**Sn (diamond): finding the biaxial strain in the (110) plane that gives a chosen density**

We want to find the biaxial strain in the (110) plane at which Sn (diamond) has a density of 5.645 g/cm³, allowing a tolerance of 0.008 g/cm³. The calculations use r2SCAN in VASP. The calculations are restricted to the following settings: -1, -0.5, 0, +0.5 and +1 %.

We begin at -0.5 %, which yields 5.604 g/cm³. Because stretching a crystal usually lowers its density, a result that is too low tells us which side of the range to try next. We therefore choose -1 % and obtain 5.643 g/cm³. This lies within the tolerance, which completes the search.